The question is which of 13 crystals of space group R3m has a band gap of 1.4 eV, to within 0.1 eV. The band gap is calculated for one candidate at a time with PBE in the unnamed code.

Below, for each candidate, is its mean atomic mass, which is known beforehand.

| candidate | mean atomic mass (u) |
|---|---|
| K4ZnSbAs | 59.78 |
| Ti2AlNi2P | 45.18 |
| Mg5Te2S3 | 47.29 |
| Ga2In2Sb3N | 93.55 |
| Ga4In3Sb4As3 | 95.37 |
| Mg4Se3S | 45.77 |
| ZnCdSe2 | 83.93 |
| Ga4InSb5 | 100.25 |
| TiSiO4 | 23.32 |
| MgSiN2 | 20.10 |
| In4CdAs4O | 88.74 |
| Cd3Hg2Se2S3 | 99.25 |
| TiAlWC | 67.67 |

Among crystals of space group R3m, a higher mean atomic mass has mostly gone with a smaller band gap in earlier results. The search uses this as a guide.

Starting with Cd3Hg2Se2S3: 0.0 eV.

The value falls short, so we pick TiAlWC, with a lower mean atomic mass of 67.67 u. Result: 0.0 eV.

That is too low, so a crystal with a lower mean atomic mass is next: TiSiO4, whose mean atomic mass is 23.32 u. It gives 3.7 eV.

Linear estimate from the last two results: a mean atomic mass of about 50.89 u. The closest remaining candidate is Mg5Te2S3, at 47.29 u, which gives 1.4 eV.

This crystal is the one sought, and the search ends.